## Search over biaxial strain in the (0001) plane for a given maximum atomic spin moment in Mn3Co3S8 (R-3m)

For Mn3Co3S8 (R-3m), the biaxial strain in the (0001) plane that gives a maximum atomic spin moment of 2.77 μB, within 0.01 μB, is sought here with PBE in VASP. The accessible settings are limited to -1.2, 0, +1.2 and +2.4 %, and no intermediate values can be run.

Starting at 0 %, the result is 2.86 μB. Too high so far. With only one run the direction is unknown, so +1.2 % is tried next and gives 2.95 μB. From a linear estimate through the last two runs, the target lies near −1.2 %. The run at −1.2 %, the closest available, gives 2.77 μB. This is within the tolerance of the target, and the search ends.

Below, each run described above appears in the sequence in which it was performed.

```
strain (%),max. spin moment of an atom (μB)
0,2.86
1.2,2.95
-1.2,2.77
```